For ZrTaCN (P4/mmm), we look for the strain along [001] under uniaxial stress that brings the density to 10.746 g/cm³, allowing a tolerance of 0.009 g/cm³. Each run is a PBEsol calculation in VASP 6.6.1. We are restricted here to a fixed set of settings, namely -0.8, 0, +0.8 and +1.6 %.

We start with +0.8 % and obtain 10.806 g/cm³. The result is too high. Physics helps with the next choice here: stretching a crystal usually lowers its density. Following this, we move to +1.6 %, which gives 10.744 g/cm³. Since this falls within the tolerance, the search ends after two runs.